The question is which biaxial strain in the (11-20) plane brings the in-plane stress of Al3CoCu (P3m1) to 1.13 GPa, within 0.30 GPa. Calculations with CHGNet 0.3.0 in the chgnet package answer it. The available settings are limited to -2, -1, +1 and +2 %.

The first run, at -2 %, gives -3.01 GPa. More stretching needs more tensile stress. With the value too low, the next run uses -1 % and gives -1.41 GPa. By a linear estimate the target lies at about +0.6 %. The next run is at the nearest available setting, +1 %: 1.13 GPa. The result lies within tolerance. Total: three runs.